The aim is to find the pressure at which the lattice parameter c of Mg (hcp) comes to 5.187 Å, within 0.004 Å, using MEAM calculations in LAMMPS. The accessible settings are limited to 0, 0.5, 1 and 1.5 GPa, and no intermediate values can be run.

A first run at 0 GPa yields 5.197 Å. Because pressure usually shortens the lattice parameters, a value that is too high indicates which side to search next. The choice is 0.5 GPa, giving 5.175 Å. No setting meets the tolerance. The target of 5.187 Å lies between the results for 0 GPa and 0.5 GPa, which are neighbouring settings, but neither result is close enough. The closest is 0 GPa, with 5.197 Å. A straight line between the two results reaches the target at about 0.23 GPa.